## Finding the strain along [0001] under uniaxial stress that gives GaN (wurtzite) a chosen elastic constant C12

The elastic constant C12 of GaN (wurtzite) is to be brought to 134 GPa, within 1 GPa, by a suitable choice of strain along [0001] under uniaxial stress. The calculations use PBEsol in Quantum ESPRESSO. The choice is limited to -3, -2, -1 and 0 %, since these are the only settings at which runs can be made.

A first run is made at 0 %. It gives 130 GPa.

The first run used a setting at one end of the available range, and its result was too low. Only settings on one side of it remain, so the next run uses -1 %, which gives 133 GPa.

Since this falls within the tolerance, the search is complete after two runs.